### Tuning the volume per atom of Pb3TeSe2 (P-3m1) by biaxial strain in the (0001) plane

For Pb3TeSe2 (P-3m1), we search for the biaxial strain in the (0001) plane that gives a volume per atom of 29.939 Å³ within 0.040 Å³. The runs use PBEsol in Quantum ESPRESSO. Calculations are available only at -1.5, -0.75, 0, +0.75 and +1.5 %.

Run one uses +1.5 % and gives 30.334 Å³.

So far the value is too high. The next setting is 0 %, chosen because stretching a crystal usually gives it more volume. It gives 29.938 Å³.

The tolerance is met, and the search ends here.